Finding the biaxial strain in the (010) plane that gives Ti2NiPtSi2 (Pmn2_1) the wanted mean nearest-neighbour distance

Using SevenNet-l3i5 in SevenNet 0.13.0, I search for the biaxial strain in the (010) plane at which the mean nearest-neighbour distance of Ti2NiPtSi2 (Pmn2_1) equals 2.4643 Å, within 0.0020 Å. I can only run the calculation at the following settings: -1.5, -0.75, 0, +0.75 and +1.5 %.

The first run, at 0 %, gives 2.4528 Å.

My result is too low at this point. Since stretching a crystal usually moves its atoms apart, the next setting should be +1.5 %. It gives 2.4724 Å.

A straight line through the last two runs reaches the target at about +0.88 %. The nearest setting available is +0.75 %, which gives 2.4634 Å.

That is close enough to the target of 2.4643 Å, and I stop after three runs.